The task: find the strain along [001] under uniaxial stress at which the density of Mg3Al2N4 (C2/c) comes to 3.19 g/cm³, within 0.01 g/cm³. The runs use PBE+D3(BJ) in VASP 6.6.1. Each run must use one of the listed settings. These are -3, -1.5, 0, +1.5 and +3 %.

The search begins at 0 %, with a result of 3.17 g/cm³. Here the result is too low. It is known that stretching a crystal usually lowers its density. Following this, we try -1.5 %. It yields 3.19 g/cm³. The result matches 3.19 g/cm³ within the tolerance. We stop here.